Out of 11 crystals that contain sodium, we look for a crystal whose density comes to 3.278 g/cm³, allowing 0.200 g/cm³. Its density is computed candidate by candidate with MS2 in GPAW 26.7.0.

For each candidate, the mean atomic mass is known in advance, as shown in the following table.

```
candidate                  mean atomic mass (u)
Na2InAuP2 (P-4m2)                          70.0
NaLi3H4 (Pm-3m)                             6.0
Na2Se (antifluorite)                       41.7
NaLi2P (Heusler)                           17.0
NaCaF3 (cubic perovskite)                  24.0
NaBr (rock salt)                           51.4
Na3LiH4 (Pm-3m)                            10.0
NaLi2As (Heusler)                          27.9
Na2TiWO6 (R3)                              37.4
Na3Sb (Fm-3m)                              47.7
NaLi2Sb (Heusler)                          39.7
```

Earlier results for crystals that contain sodium show that those with a higher mean atomic mass mostly have a higher density as well. This trend guides the choice of which candidate to try next.

1. Our first calculation is for Na3Sb, and it returns a density of 3.071 g/cm³.
2. Since the value lies below the target, we turn to a crystal with a higher mean atomic mass, namely NaBr with 51.4 u, and obtain 3.262 g/cm³.

This is within the tolerance around the target of 3.278 g/cm³, so the crystal sought has been found.